## A target minimum direct gap in crystals of three elements

The goal: among 11 crystals of three elements, find a minimum direct gap of 0.63 eV. Within 0.10 eV is fine. The minimum direct gap comes from PBE+U, run in VASP 6.6.1, candidate by candidate. Before these runs, the structures had already been relaxed, using PBE. The table lists the mean atomic mass for each candidate. We have those numbers already.

```
candidate                  mean atomic mass (u)
Ti2N2O (Cc)                               27.95
MnSiN2 (Pna2_1)                           27.76
ZrMo2O8 (C2/c)                            37.37
MgZnO2 (Pmn2_1)                           30.42
NiCO3 (R-3c)                              23.74
Ta3VO10 (Pmm2)                            53.84
CuAgBr2 (R3m)                             82.81
ZnGeAs2 (Pna2_1)                          71.96
SrSnO3 (cubic perovskite)                 50.87
Hf3GeO8 (Pmmm)                            61.34
MgZnO2 (Cmmm)                             30.42
```

Earlier results on crystals of three elements tell us something. Mean atomic masses and minimum direct gaps mostly move in opposite directions there. A higher mean atomic mass points to a smaller minimum direct gap. That guides the search.

1. The first run is Ta3VO10, and it gives 1.73 eV.
2. Too high. So next we want a higher mean atomic mass. That's ZnGeAs2, at 71.96 u. It gives 0.17 eV.
3. The straight line through the last two results hits the target near 66.62 u in mean atomic mass. Of the crystals left, Hf3GeO8 is nearest, with 61.34 u. It comes out at 1.41 eV.

So the search ends without a match. From what we have seen, and from the rule we used, the right crystal would have its mean atomic mass between 61.34 u and 71.96 u. No remaining candidate has that. The closest was ZnGeAs2, with 0.17 eV.